The question is at which strain along [100] under uniaxial stress the band gap of RbLiF2 (C2/c) reaches 6.490 eV, within 0.007 eV. I answer it with PBE calculations in CP2K. Before these calculations, PBEsol serves to relax the crystal structures. Keep in mind that the setup allows -1, 0, +1 and +2 % and nothing else.

Starting at 0 %, I get a value of 6.534 eV. The value lies above the target. To find the direction, I add a run at +1 %, which gives 6.509 eV. From the last two runs, a linear estimate gives about +1.8 %. The nearest available setting is +2 %, and there I get 6.476 eV. Although 6.490 eV falls between the results for the neighbouring settings +1 % and +2 %, neither of them comes within the tolerance, so the search ends without a match. Of the two, +2 % comes closest with 6.476 eV, and interpolating linearly between them puts the target near +1.6 %.